For Si2N2O (Cmc2_1), runs with PBEsol in the unnamed plane-wave code were used to locate the biaxial strain in the (001) plane that gives a minimum direct gap of 5.30 eV ± 0.02 eV. Calculations are available only at the following settings: -2.4, -1.6, -0.8 and 0 %.

At 0 %, the initial calculation yields 4.94 eV. A value that is too low at the outermost setting leaves only one direction open. This was the outcome of the first run, and the search continued with -0.8 %, which gave 5.06 eV.

A straight line through the last two runs reaches the target at about -2.40 %. The nearest available setting is -2.4 %, which gives 5.31 eV. With this result the target of 5.30 eV is met within the tolerance, and the search ends.